Here the question is at what biaxial strain in the (001) plane the strain normal to the plane of SrLaCuO4 (I4mm) comes to −1.158 % within 0.300 %, and it is answered by PBEsol calculations run in VASP. Runs are restricted to -3, -1.5, +1.5 and +3 %.

The first run, at −3 %, gives 3.516 %. So far the result is too high, and a crystal that is stretched in a plane usually gets thinner across it. The search therefore moves to −1.5 %, where the value is 1.577 %. Next, +1.5 % is chosen as the available setting nearest to +0.6 %, where a straight line through the last two results meets the target. It gives −1.315 %. This lies within the tolerance, so the search ends here.